We now ask which of 12 crystals that contain titanium has a linear thermal expansion coefficient at 300 K of 7.4 ×10⁻⁶/K, within 0.1 ×10⁻⁶/K, calculating the linear thermal expansion coefficient at 300 K for one candidate at a time with PET-OMAD-S in UPET 0.3.1.

Earlier calculations provide the formation energy for each of the candidates, and we collect these values in the table that follows.

| candidate | structure | formation energy (eV/atom) |
|---|---|---|
| TiPtGe | half-Heusler | -0.90 |
| LuTiRu2 | Heusler | -0.48 |
| Ti4Be3Ru | Im-3m | -0.25 |
| Ti2TaB6 | R-3m | -1.02 |
| Zr2TiB6 | R-3m | -1.07 |
| Ti2VB6 | R-3m | -1.02 |
| ZrTiC2 | P4/mmm | -0.83 |
| Ti3Pt | Pm-3n | -0.68 |
| TiTaCu2 | Pmmm | 0.01 |
| TiTaRuW | F-43m | -0.11 |
| ZrTiN2 | R-3m | -1.92 |
| Ti3Ru2Os | P-3m1 | -0.72 |

For crystals that contain titanium, earlier results suggest that the formation energy and the linear thermal expansion coefficient at 300 K tend to rise together: a higher formation energy mostly comes with a larger linear thermal expansion coefficient at 300 K. This helps us choose among the candidates.

The search opens with ZrTiC2, whose calculated linear thermal expansion coefficient at 300 K is 8.0 ×10⁻⁶/K.

As the last result is too high, we pick Ti2TaB6, whose formation energy of -1.02 eV/atom is lower, and find 6.1 ×10⁻⁶/K.

The straight line through the two most recent results reaches the target at a formation energy of about -0.89 eV/atom. Choosing the nearest remaining crystal, TiPtGe with -0.90 eV/atom, we find 7.4 ×10⁻⁶/K.

With this result inside the tolerance, we have found the crystal we were looking for.